## Looking through crystals of the NiAs type to match a required Young's modulus

I wanted to find out which of 12 crystals of the NiAs type had a Young's modulus of 563.21 GPa, within 10.00 GPa. The candidates were calculated one at a time with HSE06 in the unnamed plane-wave code. From earlier calculations, the mean nearest-neighbour distance of every candidate was already known. These values are listed below.

| candidate | mean nearest-neighbour distance (Å) |
|---|---|
| PdGe | 2.558 |
| MoAs | 2.536 |
| MoC | 2.188 |
| BaO | 2.736 |
| MoP | 2.440 |
| AuSi | 2.627 |
| RhPb | 2.736 |
| PtPb | 2.797 |
| AuPb | 2.901 |
| AuSn | 2.835 |
| SrO | 2.567 |
| PdPb | 2.804 |

Earlier results showed a trend for crystals of the NiAs type: those with a larger mean nearest-neighbour distance mostly had a lower Young's modulus. This guided which candidate was tried.

I started with SrO, which gave 122.26 GPa.

This was too low, so a crystal with a smaller mean nearest-neighbour distance was chosen next: MoC, whose mean nearest-neighbour distance was 2.188 Å. It gave 565.15 GPa.

Since this was close enough to 563.21 GPa, this crystal was the one looked for and the search ended after two runs.